We look for a change in volume per atom of 1.436 %, within 0.030 %, among 12 platinum-doped crystals that contain nickel. Each candidate is calculated separately. The method is r2SCAN, the unnamed program.

Below is the distance to the site's neighbours of each candidate, as found in earlier calculations.

| candidate | crystal structure | defect | mean distance to neighbours (Å) |
|---|---|---|---|
| Co2NiSi6 | I4/mmm | Pt-doped, cell of 36 atoms | 2.45 |
| Co2NiS4 | spinel | Pt-doped, cell of 28 atoms | 2.36 |
| ThNi2 | cubic Laves | Pt-doped, cell of 24 atoms | 2.64 |
| FeCo4Ni4 | I4/mmm | Pt-doped, cell of 27 atoms | 2.53 |
| Ni2Ge | P6_3/mmc | Pt-doped, cell of 36 atoms | 2.66 |
| Ga5Ni | I4/mcm | Pt-doped, cell of 24 atoms | 2.65 |
| NiPdSiGe | P2_1 | Pt-doped, cell of 32 atoms | 2.62 |
| NiCu2 | fluorite | Pt-doped, cell of 24 atoms | 2.47 |
| Ni4W | I4/m | Pt-doped, cell of 30 atoms | 2.59 |
| InNi3 | Cu3Au type | Pt-doped, cell of 32 atoms | 2.67 |
| Ti5Ni4P4 | I4/m | Pt-doped, cell of 26 atoms | 2.63 |
| Ni2Si3 | P6_3/mmc | Pt-doped, cell of 30 atoms | 2.48 |

Earlier results hold a useful hint for platinum-doped crystals that contain nickel. Those with a larger distance to the site's neighbours tend to have a smaller change in volume per atom. So the distance to the site's neighbours guides the search.

1. The first candidate is Pt-doped Co2NiSi6. Its change in volume per atom comes out as 1.862 %.
2. The value is above the target. Next comes Pt-doped Ni4W, whose distance to the site's neighbours is larger at 2.59 Å. The result is 1.652 %.
3. This is too high. So we pick a crystal with a larger distance to the site's neighbours: Pt-doped Ga5Ni, with 2.65 Å. It gives 2.272 %.
4. The rule of thumb did not work for Pt-doped Ga5Ni. Its result lies further from the target. The distance to the site's neighbours is only part of the story. We go on. A larger distance to the site's neighbours should bring the value down. So we try Pt-doped InNi3, at 2.67 Å. The result is 1.419 %.

Pt-doped InNi3 meets the target with 1.419 %. The search took four runs.